This search looked for a crystal among 11 crystals that contain oxygen with an effective electron mass of 0.17 mₑ, within 0.03 mₑ. The effective electron mass was computed one candidate at a time, with vdW-DF in SIESTA. For the geometry, structures that had previously been relaxed with r2SCAN were used. The table below lists the minimum direct gap of each candidate, taken from earlier calculations.

| candidate | structure | minimum direct gap (eV) |
|---|---|---|
| ScInO3 | R32 | 3.32 |
| ZrHfO4 | R-3m | 3.70 |
| CsLaSn2O6 | P4/mmm | 1.23 |
| KSrGeO3F | P-6m2 | 2.90 |
| Li2GaInO4 | C2/m | 3.29 |
| ScInO3 | R3c | 3.01 |
| Sc3GaO6 | R3 | 4.42 |
| KBaGeO3F | P-6m2 | 2.96 |
| HfSnO4 | R-3m | 2.89 |
| GaInAg2O4 | C2/m | 1.03 |
| GaInCu2O4 | C2/m | 0.88 |

For crystals that contain oxygen, earlier results had shown that a larger minimum direct gap mostly went with a larger effective electron mass. The next candidate was chosen with this in mind. The first candidate was ZrHfO4, with a calculated effective electron mass of 0.94 mₑ. This was too high, so a crystal with a smaller minimum direct gap was chosen next: CsLaSn2O6, whose minimum direct gap was 1.23 eV. It gave 0.18 mₑ. This identified the crystal that had been sought, so no more candidates were checked.